**The strain along [001] under uniaxial stress at which ZrO2 (P2_1/c) reaches a desired mean nearest-neighbour distance**

This search asks which strain along [001] under uniaxial stress gives ZrO2 (P2_1/c) a mean nearest-neighbour distance of 2.103 Å, to within 0.001 Å. Each step is a MACE-MPA-0 calculation in MACE. Each candidate setting must come from this list: -1, 0, +1 and +2 %.

We start at 0 % and obtain 2.110 Å. That is too high, and one run does not show which way to go, so we try +1 %. It gives 2.107 Å.

A straight line through the last two runs reaches the target at about +2.3 %. The nearest available setting is +2 %, and it gives 2.103 Å. The run at +2 %, with 2.103 Å, meets the target of 2.103 Å. The search takes three runs.

The following table collects each calculation from the text, in the sequence in which it ran.

| strain (%) | mean nearest-neighbour distance (Å) |
|---|---|
| 0 | 2.110 |
| 1 | 2.107 |
| 2 | 2.103 |